## Searching crystals of three elements for a target mean nearest-neighbour distance

Which of 11 crystals of three elements reaches a mean nearest-neighbour distance of 2.494 Å, within 0.040 Å? We answer by computing candidates in turn with LDA in CP2K.

The mean atomic mass is already known for every candidate, as listed below.

| candidate | mean atomic mass (u) |
|---|---|
| Zn3SeS2 (P2/m) | 56.54 |
| MgHg3O4 (P3m1) | 86.26 |
| CsSnAs (P6_3mc) | 108.85 |
| AlIn3N4 (Cm) | 53.43 |
| V3Ga3N8 (P-6) | 33.86 |
| VBiTe4 (P-6m2) | 128.39 |
| Sn3Te2S (I4/mmm) | 107.23 |
| ZrTi3O8 (Cm) | 30.23 |
| MgZnSe2 (Fd-3m) | 61.91 |
| KMg9Co2 (P6/mmm) | 31.31 |
| ScAl2N3 (P-3m1) | 23.49 |

Among crystals of three elements, those with a higher mean atomic mass mostly have a larger mean nearest-neighbour distance, according to earlier results. The search uses this trend. We compute Sn3Te2S first and obtain 2.935 Å. This exceeds the target. The next candidate has a lower mean atomic mass. We choose MgZnSe2, with 61.91 u, which yields 2.650 Å. A straight line through the last two results puts the target at a mean atomic mass of about 37.10 u. Among the remaining candidates, V3Ga3N8 comes nearest, at 33.86 u. It gives 1.783 Å. We draw a straight line through the last two results. It places the target near a mean atomic mass of 56.86 u. The nearest remaining candidate, Zn3SeS2 at 56.54 u, gives 2.390 Å. A total of four runs did not yield the wanted crystal. The search rule, together with these results, points to a mean atomic mass between 56.54 u and 61.91 u. None of the untried candidates has a mean atomic mass within these bounds. The result closest to the target was that of Zn3SeS2, at 2.390 Å.